Finding the pressure at which Sn2CO2 (I-4m2) reaches a target lattice parameter a

This search varies the pressure for Sn2CO2 (I-4m2) until its lattice parameter a comes within 0.002 Å of 3.484 Å. Each run uses PBEsol in GPAW 26.7.0. Runs are possible only at 0, 1.5, 3 and 6 GPa.

Starting at 3 GPa, the calculation returns 3.462 Å.

With the value too low, the search turns to 0 GPa, because pressure usually shortens the lattice parameters. The run gives 3.484 Å. The value falls within the tolerance. No further run is needed.